Which strain along [010] under uniaxial stress brings the maximum atomic spin moment of TiNbV2O8 (P2/m) to a set value

The question is which strain along [010] under uniaxial stress gives TiNbV2O8 (P2/m) a maximum atomic spin moment of 0.992 μB, to within 0.005 μB, and it is answered by PBEsol calculations in Quantum ESPRESSO 7.5. Here the available settings are -2, -1, 0, +1 and +2 %, and results exist for no others.

We begin at 0 % and obtain 0.975 μB. The result falls short of the target, and one run cannot tell us which way to go. A second run at −1 % gives 0.952 μB. On a straight line through the last two points, the target lies at about +0.7 %. The closest setting we can use is +1 %, and there the result is 0.994 μB. The result agrees with 0.992 μB to within the tolerance, and no further runs are needed.